Using MACE with MACE-MPA-0, we searched for the pressure that brought the lattice parameter b of TiTaNb2Ru4 (Amm2) to 6.823 Å, within a tolerance of 0.003 Å. Only the settings 0, 2, 4 and 6 GPa were available for the calculations.

A first calculation was performed at 0 GPa and yielded 6.843 Å. It is known that pressure usually shortens the lattice parameters. As the current value was too high, 4 GPa was tried next and yielded 6.805 Å. A straight line through the last two runs reached the target at about 2.1 GPa. The nearest available setting, 2 GPa, gave 6.824 Å. This value fell within the tolerance, so the search was concluded after three runs.